Calculations with PET-OMat-S in UPET serve to establish the pressure at which SiGe5 (P3m1) attains a density of 4.73 g/cm³, within 0.01 g/cm³. The available runs are restricted to the settings 0, 0.5, 1 and 1.5 GPa.

The initial run is made at 0 GPa and gives 4.66 g/cm³. The last value was too low. Because pressure raises the density, the search continued at 0.5 GPa, where the value is 4.70 g/cm³. From the last two runs, a linear estimate puts the target at approximately 0.88 GPa. The next run is therefore at 1 GPa, the nearest setting available, and gives 4.74 g/cm³. This meets the target within the tolerance, and the search is concluded.